Of 15 crystals that contain oxygen, we looked for one with a band gap of 0.800 eV to within 0.200 eV, calculating the band gap with LDA in GPAW for one candidate at a time.

The table below lists the formation energy of each candidate from earlier calculations.

```
candidate           formation energy (eV/atom)
Ca2ZrPbO6 (P4/mmm)                      -2.651
ZrO2 (Pca2_1)                           -3.876
Si3GeO8 (Pmmm)                          -2.781
VRuO4 (Cmmm)                            -2.063
VInO4 (Cmcm)                            -2.342
ZnSnO3 (C2/m)                           -1.863
Si3SnO8 (P3m1)                          -2.566
MgZnSi2O6 (R3)                          -2.808
LiGaO2 (P4/mmm)                         -2.115
WSnO5 (I4mm)                            -2.025
CrPdSeO (Cm)                            -0.743
Sr2NbAlO6 (Fm-3m)                       -3.426
HfGeO4 (Cmmm)                           -2.863
Na2Ta2S5O (I4/mmm)                      -1.274
ZrTiPb2O6 (P4/mmm)                      -2.666
```

Among crystals that contain oxygen, earlier results had shown that the band gap was mostly smaller where the formation energy was higher. We used this to pick candidates.

1. For the first candidate, WSnO5, the band gap came out as 2.271 eV.
2. Since the result was too high, we chose Na2Ta2S5O, with a higher formation energy of -1.274 eV/atom. It gave 0.000 eV.
3. From a straight line through the two latest results, the target lay near a formation energy of -1.539 eV/atom. We took ZnSnO3, at -1.863 eV/atom, and obtained 0.882 eV.

That matched the target of 0.800 eV, so the search stopped after three runs.